# The band gap of crystals of space group R3m: a screening study

The task is to find, among 11 crystals of space group R3m, a crystal with a band gap of 0.65 eV, within 0.10 eV. Candidates are calculated one at a time with HSE06 in VASP 6.6.1. All structures were relaxed with r2SCAN before these calculations.

For every candidate, the mean atomic mass is known in advance, as listed here.

```
candidate    mean atomic mass (u)
AlGa3TlSb5                    105
Al2GaIn2Sb5                    96
GaSiP                          43
In2SbAs                       107
Zn2SeS                         60
ScSbO3                         43
AlGa3TlAs5                     82
AlGa3TlP5                      60
AlGa3TlN5                      51
Al4InAs4N                      54
ZnGeN2                         42
```

Among crystals of space group R3m, those with a higher mean atomic mass have mostly had a smaller band gap in earlier results, and the search uses this as a guide. For AlGa3TlSb5, the first candidate, the band gap comes out as 0.00 eV. Too low. Moving to a lower mean atomic mass, the next candidate is Al2GaIn2Sb5 (96 u), with a result of 0.62 eV. This lies inside the tolerance, which identifies this crystal as the one sought.